Which of 13 crystals that contain molybdenum has a mean nearest-neighbour distance of 2.14 Å, within 0.03 Å? The mean nearest-neighbour distance is calculated for one candidate at a time, with PBEsol in GPAW. The candidates are listed below together with their known mean atomic mass.

```
candidate             mean atomic mass (u)
MoP (rock salt)                       63.5
Ti2TaAl12Mo (P4/mmm)                  43.5
Cd6Mo (Fm-3m)                        110.1
Ir3Mo (P6_3/mmc)                     168.2
TaMoAsC (P3m1)                        91.0
WMo5 (P2/m)                          110.6
Ta2VMoC4 (C2/m)                       69.6
MgMoN2 (P6_3/mmc)                     37.1
HfMoC2 (P4/mmm)                       74.6
YTaMo4 (F-43m)                       108.9
CoMo (R-3m)                           77.4
VAl2Mo5 (P-4m2)                       73.1
Pt2Ir2WMo3 (Pmm2)                    155.8
```

A trend known from earlier results for crystals that contain molybdenum was used: a higher mean atomic mass mostly goes with a larger mean nearest-neighbour distance.

CoMo is calculated first. A mean nearest-neighbour distance of 2.62 Å is obtained. With the result too high, MgMoN2 is taken next, as its mean atomic mass of 37.1 u is lower. It gives 2.12 Å. The target 2.14 Å is thereby met, so this crystal was taken as the one looked for.